I have 8 crystals of space group C222 to choose from, and I want one with a minimum direct gap of 4.49 eV within 0.09 eV. I compute the minimum direct gap for one candidate at a time, with PBEsol in ABINIT.

For each candidate, the formation energy from earlier calculations is listed below.

| candidate | formation energy (eV/atom) |
|---|---|
| Ge2SnO6 | -1.46 |
| Sr2YTaF12 | -3.75 |
| Ba2YTaF12 | -3.74 |
| SnC2O6 | -0.86 |
| Ca2YTaF12 | -3.71 |
| HfTi3O8 | -3.25 |
| Ti2SnO6 | -2.44 |
| YTaPb2F12 | -3.14 |

To choose the next candidate, I relied on earlier results for crystals of space group C222: in these, a higher formation energy mostly comes with a smaller minimum direct gap. The first calculation, for YTaPb2F12, gives 4.36 eV. Since the result is too low, I moved to Ca2YTaF12, whose formation energy is lower at -3.71 eV/atom. The result is 4.55 eV. This crystal meets the target of 4.49 eV, and I stopped the search here.